For Cs2TiAg2Te4 (P4_2/mcm), the aim is a volume per atom of 33.65 Å³ within 0.20 Å³, reached by varying the share of Cs replaced by K. The runs use r2SCAN in VASP. Runs can be carried out at 0, 25, 50, 75 and 100 %, and at no other setting.

At 75 %, the initial run gives 34.25 Å³. This value is too high, and a single run does not show which direction to take, so a second run is made at 25 %. It gives 35.85 Å³. The last two runs, joined by a straight line, point to roughly 94 %. At 100 %, the closest setting that can be used, the result is 33.32 Å³. No available setting meets the target within the tolerance. The target of 33.65 Å³ lies between the results for the neighbouring settings 75 % and 100 %, but neither result is close enough. The nearest is 100 %, with 33.32 Å³, and a linear interpolation between the two reaches the target at about 91 %.